Ti10Ga6C (P-31m): finding the share of Ti replaced by Ta for a given lattice parameter a

The lattice parameter a of Ti10Ga6C (P-31m) is to be brought to 7.6367 Å, within 0.0006 Å, by choosing the share of Ti replaced by Ta. Each run is a SevenNet-l3i5 calculation in SevenNet. Calculations can only be run at the following settings: 0, 3.33, 5 and 10 %.

At 10 % the result is 7.6450 Å. The first run, at the outermost setting, gave a value that is too high. With that, the search can only move in one direction. Next comes 5 %, with a result of 7.6384 Å. A linear estimate from the last two runs puts the target near 3.7 %. We take the closest setting, 3.33 %, and obtain 7.6369 Å. That lies within the tolerance, and the search is complete after three runs.